### How the density of Cd5HgSe6 (P-3m1) depends on pressure: status of the search

The aim of this search is the pressure that brings the density of Cd5HgSe6 (P-3m1) to 7.708 g/cm³ within 0.010 g/cm³. All runs use PBEsol in GPAW. Runs are possible only at 0, 0.5, 1 and 2 GPa, so the answer has to come from these settings.

At 0 GPa I get 7.652 g/cm³. The value so far was too low. Since pressure raises the density, I moved to 0.5 GPa, on the side this points to, and obtained 7.705 g/cm³. This result lies within the tolerance, and I ended the search at this point.